Here we search 10 films with (100) faces for one with a density of states at the Fermi level of 0.653 states/eV per atom, with a tolerance of 0.040 states/eV per atom. Each step is a PBE calculation in the unnamed plane-wave code for a single candidate.

From earlier calculations, we already know the mean nearest-neighbour distance of each candidate. They are listed here.

<table>
<tr><th>candidate</th><th>crystal structure</th><th>film</th><th>mean nearest-neighbour distance (Å)</th></tr>
<tr><td>TiWO4(100)</td><td>P-42_1m</td><td>9.6 Å</td><td>1.8987</td></tr>
<tr><td>NiRuGe2(100)</td><td>P2_1</td><td>14.3 Å</td><td>2.4368</td></tr>
<tr><td>Cu5Pt(100)</td><td>C2/m</td><td>12.9 Å</td><td>2.5888</td></tr>
<tr><td>Ti2NiSn(100)</td><td>Ama2</td><td>4.6 Å</td><td>2.5054</td></tr>
<tr><td>LuZrAu4(100)</td><td>C2/m</td><td>13.3 Å</td><td>2.9236</td></tr>
<tr><td>TaMo(100)</td><td>Cmmm</td><td>9.7 Å</td><td>2.6946</td></tr>
<tr><td>InSb(100)</td><td>I-4m2</td><td>14.9 Å</td><td>3.0458</td></tr>
<tr><td>Al2GaPtRu2(100)</td><td>Cmmm</td><td>6.4 Å</td><td>2.5924</td></tr>
<tr><td>AlNi2As(100)</td><td>Pmn2_1</td><td>10.6 Å</td><td>2.3527</td></tr>
<tr><td>GaNi2As(100)</td><td>Pmn2_1</td><td>10.4 Å</td><td>2.3432</td></tr>
</table>

A useful pattern from earlier results: among films with (100) faces, a larger mean nearest-neighbour distance mostly comes with a higher density of states at the Fermi level. We will use this as a guide.

First up is TaMo(100), for which we obtain 1.257 states/eV per atom.

To bring the value down toward the target, we try GaNi2As(100), with a smaller mean nearest-neighbour distance of 2.3432 Å. The result is 0.492 states/eV per atom.

If the mean nearest-neighbour distance and the result were linked by a straight line, the target would sit at about 2.4172 Å. We choose NiRuGe2(100), whose mean nearest-neighbour distance of 2.4368 Å is closest, and get 0.452 states/eV per atom.

With NiRuGe2(100), the search moved away from the target despite the rule of thumb. The mean nearest-neighbour distance does not decide everything, and we continue. We are below the target, so we go to Al2GaPtRu2(100), whose mean nearest-neighbour distance of 2.5924 Å is larger. This gives 0.678 states/eV per atom.

We are now close enough to the target of 0.653 states/eV per atom, and this crystal is the one we wanted.